We want to find the pressure at which K2CuBiBr6 (Fm-3m) has a maximum zone-centre phonon frequency without LO shift of 204.1 cm⁻¹, within 2.0 cm⁻¹. The runs are done with PET-MAD-S 1.6, using UPET. It is worth stating the constraint explicitly: the only settings available for runs are 0, 1, 2 and 4 GPa.

The first calculation is done at 0 GPa. It gives 190.0 cm⁻¹. The first run used a setting at one end of the available range, and its value came out too low. Only settings on one side remain, so the next run uses 2 GPa. It gives 213.9 cm⁻¹.

The straight line through the two most recent results crosses the target close to 1.2 GPa. So we run at 1 GPa, the nearest setting, and get 203.6 cm⁻¹. With this the target of 204.1 cm⁻¹ is reached within the tolerance, and the search ends after three runs.

The table below lists every run described above, in the order in which they were made.

| pressure (GPa) | max. phonon at Γ, no LO shift (cm⁻¹) |
|---|---|
| 0 | 190.0 |
| 2 | 213.9 |
| 1 | 203.6 |